Which of 11 crystals of space group R3 that contain oxygen has a transverse speed of sound of 1.41 km/s, within 0.04 km/s? I calculated the transverse speed of sound for one candidate at a time, using PET-OMat-S in UPET. The mean atomic mass of each candidate is already known and is listed below.

```
candidate  mean atomic mass (u)
AlNi2SbO6                    36
Li2NbVO6                     25
ScMn2BiO6                    46
ScIn3O6                      49
TiIn3O6                      49
Ti2ZnNiO6                    32
NaFeBi2O6                    59
HfNi2SnO6                    51
ScFe2RuO6                    35
Ag6MoSiO8                    56
LaTi2SbO6                    45
```

Among crystals of space group R3 that contain oxygen, a higher mean atomic mass has mostly gone with a lower transverse speed of sound in earlier results. That guided the choice here.

I started with ScFe2RuO6. Its transverse speed of sound comes out as 3.46 km/s. Since the value is too high, the next choice is Ag6MoSiO8, whose mean atomic mass is higher at 56 u. The result is 1.40 km/s. This crystal is the one being sought, so the search ends after two runs.